At which pressure does the lattice parameter c of IrO2 (rutile) reach 3.1410 Å, within 0.0010 Å? This is determined by calculations with PBEsol in GPAW. Runs are possible only at the following settings: 0, 2, 4 and 8 GPa.

The first run is made at 0 GPa. Result: 3.1510 Å. Result so far: too high. It is known that pressure usually shortens the lattice parameters. Accordingly, 4 GPa was run next and gave 3.1436 Å. Right direction, too short a step. A run further on, at 8 GPa, gives 3.1370 Å. Neither 4 GPa nor 8 GPa gives a result within the tolerance, although the target of 3.1410 Å lies between their results and no setting exists between the two. Closest result: 3.1436 Å, for 4 GPa. The target would be reached at about 5.6 GPa on a straight line between the two results.